Using PET-MAD-S 1.6+D3(BJ) in UPET, I searched for the share of S replaced by Te at which W2MoSe2S4 (single layer) has a formation energy of -0.50 eV/atom, within 0.03 eV/atom. The answer has to come from runs at 0, 25, 50, 75 and 100 %, as I cannot run at any other setting.

My first run was at 0 %, and the result is -0.82 eV/atom.

The first run was at an extreme setting and gave a value that was too low. Only settings on one side of it remain, so I continued with 50 %, which gives -0.52 eV/atom. The result meets the target of -0.50 eV/atom within the tolerance, so the search ends after two runs.